Using PBEsol in GPAW, we calculate the band gap of 13 crystals of space group P2_1/c one by one until one reaches 3.34 eV within 0.10 eV. The crystal structures were relaxed beforehand with r2SCAN.

The mean atomic mass of each candidate is already known:

```
candidate,mean atomic mass (u)
TiSe2,68.6
NaCO2,16.7
BaPbS2,102.2
SrSnS2,67.6
HfSe2,112.1
RhBi2,173.6
Ba2Bi2O5,85.8
NaTeHO4,30.8
WO2,71.9
Pt5Se4,143.5
K6Si2O7,26.9
HgP4,64.9
ZrO2,41.1
```

Among crystals of space group P2_1/c, a higher mean atomic mass has mostly gone with a smaller band gap in earlier results, and the choice follows this.

We start with Ba2Bi2O5. Its band gap comes out as 1.91 eV. The result is below the target, so the next candidate has a lower mean atomic mass. ZrO2, at 41.1 u, gives 3.41 eV. At 3.41 eV, ZrO2 meets the target after two runs.